To find a crystal with a density of 5.6 g/cm³, within 0.2 g/cm³, among 15 crystals that contain tellurium, we calculate the density of the candidates one by one, with MACE-MPA-0 in MACE.

We already know the mean atomic mass of all candidates, as follows.

| candidate | structure | mean atomic mass (u) |
|---|---|---|
| MgHg3Te4 | Pm | 142.1 |
| Ta3Te4 | P6_3/m | 150.5 |
| ZnHg2Te2S | P3m1 | 125.6 |
| In2Ag2TeSe3 | C2 | 101.2 |
| InPb4Te5 | I4/mmm | 158.2 |
| Ni2SbTe2 | P6_3/mmc | 98.9 |
| GeSn2Te3 | P-3m1 | 115.5 |
| AuSbTe2 | R-3m | 143.5 |
| Mg2ZnCdTe4 | R3m | 92.1 |
| In4TeSe2S | Cm | 97.1 |
| Ba3Zn3P2TeO14 | P321 | 44.4 |
| MgZnTe2 | Cm | 86.2 |
| SnPb2TeS2 | Immm | 120.8 |
| GeSnBi2Sb2Te8 | P2 | 133.8 |
| AgInTe2 | I-42d | 119.5 |

In earlier results for crystals that contain tellurium, the mean atomic mass and the density mostly rise together: a higher mean atomic mass tends to come with a higher density. This informs which candidate we take.

We start with ZnHg2Te2S, which gives 6.6 g/cm³.

Since the value is too high, we pick a candidate with a lower mean atomic mass. That is In2Ag2TeSe3, at 101.2 u, which yields 5.5 g/cm³.

The search is complete after two runs, since this crystal meets the requirement.